Exercise: which of 11 crystals of space group C2/c has a mean nearest-neighbour distance of 2.71 Å, within 0.03 Å? The mean nearest-neighbour distance is calculated with PBEsol in GPAW 26.7.0, one candidate at a time. The table lists the known mean atomic mass of each candidate.

| candidate | mean atomic mass (u) |
|---|---|
| Mn5B2 | 42 |
| RbTiAgO3 | 48 |
| CO2 | 15 |
| PtP2 | 86 |
| CuAu2 | 152 |
| Ta2VC3 | 75 |
| Sc2InN3 | 41 |
| ScTaO4 | 48 |
| InCuO | 65 |
| CsGaS2 | 67 |
| Li7TaAs4 | 44 |

For crystals of space group C2/c, earlier results link the two properties: a higher mean atomic mass mostly comes with a larger mean nearest-neighbour distance. This tells us which candidate to try.

Start with RbTiAgO3. Its mean nearest-neighbour distance is 2.04 Å.

This is too low. So we pick a crystal with a higher mean atomic mass: PtP2, with 86 u. It gives 2.26 Å.

Too low. We move to a higher mean atomic mass and choose CuAu2 (152 u). This gives 2.71 Å.

This is the crystal sought. We found it after three runs.